Among 16 crystals that contain calcium, we seek one whose bulk modulus equals 161.61 GPa within 7.00 GPa, evaluating the candidates one after another with HSE06 in the unnamed code.

Values of the mean nearest-neighbour distance from earlier calculations are available for all candidates and appear in the table that follows.

| candidate | mean nearest-neighbour distance (Å) |
|---|---|
| BaSrCa2Sb2O (Imm2) | 2.7986 |
| Ba4CaO5 (I4/m) | 2.5657 |
| CaSiF6 (Fm-3m) | 1.7597 |
| Ca3MgC4N8 (R-3m) | 1.5099 |
| CaHgO2 (R-3m) | 2.0613 |
| BaCaLi2Bi2 (P-3m1) | 3.0601 |
| BaCaAlRuO6 (F-43m) | 2.0848 |
| Ca2SiGeO6 (Fm-3m) | 1.9486 |
| Ca2Ti2O5 (P4/mmm) | 2.0863 |
| Ca3GaO (Pm-3m) | 2.5974 |
| CaMnF6 (Fm-3m) | 1.8551 |
| CaGeO3 (cubic perovskite) | 2.0200 |
| Ca2AuBrO2 (R-3m) | 2.2806 |
| Ca2AlRuO6 (Fm-3m) | 2.0340 |
| BaCa3Sb2O (I4mm) | 2.7753 |
| Ba2SrCaLi4Bi4 (C2/m) | 3.0556 |

Earlier results for crystals that contain calcium show that those with a larger mean nearest-neighbour distance mostly have a lower bulk modulus, and this guided the choice of candidates.

We begin with Ca2AlRuO6, which gives 194.85 GPa. To bring the result down, we choose a crystal with a larger mean nearest-neighbour distance, Ca2AuBrO2 at 2.2806 Å, which gives 59.98 GPa. A linear estimate from the last two results places the target near a mean nearest-neighbour distance of 2.0948 Å, so we take Ca2Ti2O5, the closest remaining candidate at 2.0863 Å, which yields 157.05 GPa. Its value matches the target of 161.61 GPa within the tolerance, so this crystal is the one the search was looking for.